### Screening crystals that contain zinc for a chosen maximum atomic spin moment

The target is a maximum atomic spin moment of 0.933 μB, within 0.100 μB. The candidates are 12 crystals that contain zinc. Each run uses PBEsol in SIESTA 5.4.2 on one candidate. The volume per atom of each candidate is known from earlier calculations. The table lists these values.

\begin{tabular}{lrr}
\hline
candidate & structure & volume per atom (Å³) \\
\hline
Zn5FeTe6 & P3m1 & 28.57 \\
ZnCo2Ni & P4/mmm & 10.90 \\
ZnCoSeO & P3m1 & 15.85 \\
Mn6ZnGeC2 & P4/mmm & 10.74 \\
ZnCuF4 & Cmmm & 11.48 \\
MnZn3 & Cu3Au type & 13.00 \\
ZnCoCu4Pb2Se8 & Amm2 & 23.57 \\
MnZnS2 & Cm & 19.81 \\
ZnCoSO & P3m1 & 14.67 \\
VZn2Ge & P4/mmm & 13.74 \\
ZnNi3O4 & Pm-3m & 8.96 \\
ZnNi2O4 & spinel & 9.72 \\
\hline
\end{tabular}

Within crystals that contain zinc, the maximum atomic spin moment is mostly larger where the volume per atom is larger. This rule from earlier results directs the search.

The search starts with ZnCoCu4Pb2Se8. The result is 1.562 μB. Too high a value calls for a smaller volume per atom. The next candidate is MnZnS2, at 19.81 Å³. The result is 4.099 μB. The value for MnZnS2 moved away from the target. This shows that the volume per atom is only part of the picture. The search proceeds. Since the result is too high, ZnNi3O4 is chosen next for its smaller volume per atom of 8.96 Å³, and it gives 0.976 μB. The tolerance is met. The search ends after three runs.